We are looking for a crystal among 9 crystals that contain phosphorus whose density is 5.9 g/cm³, give or take 0.1 g/cm³. Each candidate is calculated separately with SevenNet-0 in SevenNet.

Before starting, here is the mean atomic mass of every candidate, taken as known.

| candidate | structure | mean atomic mass (u) |
|---|---|---|
| Al2Ga3P5 | Cm | 41.8 |
| AlGaPN | Pmm2 | 35.4 |
| Al2Ga2AsP3 | Fmm2 | 45.2 |
| Al2Ga3P5 | R3m | 41.8 |
| Co2As2PCl | P2_1 | 55.7 |
| Al4SbAsP2 | Pmm2 | 45.8 |
| Al3InBP5 | Cm | 36.1 |
| Mg6As3P | R-3m | 40.2 |
| GaP | wurtzite | 50.3 |

Earlier results for crystals that contain phosphorus show that those with a higher mean atomic mass mostly have a higher density. We use this to guide the choice.

We start with Al2Ga3P5 (R3m), which gives 3.3 g/cm³. The value is below the target, so we go to a higher mean atomic mass. Co2As2PCl, with 55.7 u, gives 6.2 g/cm³. A linear estimate from the last two results points to a mean atomic mass of roughly 54.3 u. The closest candidate left is GaP, at 50.3 u, which gives 4.0 g/cm³. After three runs, the search ends without a match. Going by the results so far and the rule we used to choose candidates, the crystal we want should have a mean atomic mass between 50.3 u and 55.7 u, but none of the untried candidates falls in that range. The closest result was the one for Co2As2PCl, at 6.2 g/cm³.